To find a mean nearest-neighbour distance of 1.95 Å within 0.03 Å among 15 crystals of space group Cm, we calculated the candidates one at a time with PBEsol in VASP.

The mean atomic mass is already known for every candidate and is listed below.

```
candidate       mean atomic mass (u)
TiSn3Se2S6                     62.86
Hg10TeSe8S                    139.87
In6SbAs3P2                     91.45
Mg2TeS                         52.07
LuAl2InO6                      43.97
Mg3ScAl3In2O12                 29.54
Al2GaIn2As5                    72.79
GaInAsP                        72.61
AlGa4Sb5                       91.47
InBPN                          42.65
TaW2N3                         98.44
Ag2HgSiSe3O                    87.17
Ta2NbN3                        82.80
Zr2HfTi4TaSi8                  59.88
YSc3GaN5                       36.35
```

Among crystals of space group Cm, a higher mean atomic mass has mostly gone with a larger mean nearest-neighbour distance in earlier results, and the search uses that as a guide.

The search begins with TiSn3Se2S6, at 2.50 Å.

Since that is too high, we pick Mg3ScAl3In2O12, whose mean atomic mass is lower at 29.54 u. Its result is 1.94 Å.

That matches the target of 1.95 Å, so the search ends here.